For Ga3InN4 (P3m1), we search for the strain along [0001] under uniaxial stress that gives a band gap of 1.94 eV within 0.01 eV, calculating each setting with HSE06@PBE in GPAW 26.7.0. We did not relax the structures again, since they had already been relaxed with PBEsol. Keep in mind that calculations are available only at -3, -2, -1 and 0 %, so the answer has to be one of these settings.

We start at 0 % and obtain 1.85 eV. A value that is too low at an extreme setting leaves only one direction open. Accordingly, -2 % was examined next, and it gave 2.00 eV. From the last two runs, a linear estimate gives roughly -1.2 %. The closest available choice is -1 %, where we find 1.93 eV. The result lies within the tolerance, and we are done.